Aim: among 13 crystals that contain oxygen, find one with a minimum direct gap of 2.13 eV, within 0.20 eV. Candidates are calculated one by one with r2SCAN+D3(BJ) in VASP. Crystal structures were relaxed with PBEsol before these calculations. Each candidate's mean atomic mass is known beforehand. The values are as follows.

```
candidate   structure  mean atomic mass (u)
Mg2SiGeO6          R3                  24.5
SiO2         P4_32_12                  20.0
Mg5ZnO6         P-3m1                  23.6
KSbO3            Pnma                  41.8
Li4GeO4          Cmcm                  18.3
SiO2           P6_222                  20.0
KBe2BO3F2         R32                  17.1
Mg3ZnO4          R-3m                  25.3
LiAgH2O2         Pma2                  24.8
KSbO3             R-3                  41.8
ZnCd5O6         P-3m1                  60.3
GaIn3Cu4O8       P2/m                  49.8
GaInO3           C2/m                  46.5
```

In earlier results for crystals that contain oxygen, the minimum direct gap was mostly smaller where the mean atomic mass was higher. This rule, limited to crystals that contain oxygen, informs the selection. Starting with KBe2BO3F2, the result is 6.87 eV. That is too high, so next comes a crystal with a higher mean atomic mass: GaInO3, at 46.5 u. It gives 2.09 eV. This is the crystal in question, and the search ends.